**La2YO2 (I4/mmm): steering its mean nearest-neighbour distance with the strain along [100] under uniaxial stress**

The task is to find the strain along [100] under uniaxial stress at which La2YO2 (I4/mmm) has a mean nearest-neighbour distance of 2.6928 Å, within 0.0006 Å. Calculations with PET-MAD-S 1.6, run in UPET 0.3.1, provide the answer. The available runs cover 0, +1.2, +2.4 and +3.6 % and nothing in between.

Starting from 0 %, the calculation gives 2.6974 Å.

The search began at one boundary of the settings, where the value proved too high. Moving to the only side left, it tries +2.4 % and finds 2.6895 Å.

A linear estimate based on the last two runs lands at about +1.4 %, so the next run uses +1.2 %, the nearest available setting. It gives 2.6932 Å.

The value meets the target of 2.6928 Å within the tolerance. The search is complete after three runs.

Here are all the runs from this search, in the order they were carried out.

```json
[
  {"strain (%)": 0, "mean nearest-neighbour distance (Å)": 2.6974},
  {"strain (%)": 2.4, "mean nearest-neighbour distance (Å)": 2.6895},
  {"strain (%)": 1.2, "mean nearest-neighbour distance (Å)": 2.6932}
]
```